## Candidates among crystals that contain oxygen for a required density

A density of 5.0 g/cm³, to within 0.2 g/cm³, is sought among 10 crystals that contain oxygen. One candidate at a time is calculated with r2SCAN in VASP 6.6.1. Each candidate is listed with its mean atomic mass, which is known beforehand.

```
candidate  structure  mean atomic mass (u)
Mg3SiO          Imma                    23
TlCuO         P4_322                    95
BaSrMgWO6      F-43m                    53
Si2CO6            C2                    18
WO3             Pbca                    58
Ba2ScBiO6      Fm-3m                    62
HfWO5           C2/m                    63
InWO4           Cmmm                    60
HfGeN2O           Cc                    59
ZrSi2GeO8       Imm2                    29
```

The choice is guided by earlier results for crystals that contain oxygen, in which the density is mostly higher where the mean atomic mass is higher.

1. The first candidate is TlCuO, and its density comes out as 7.6 g/cm³.
2. Too high a value calls for a lower mean atomic mass, and HfWO5, with 63 u, is calculated next, yielding 7.5 g/cm³.
3. Since the result is too high, a lower mean atomic mass is required. The candidate ZrSi2GeO8 (29 u) gives 5.1 g/cm³.

The search is ended here, since this crystal is the one sought. It was found after three runs.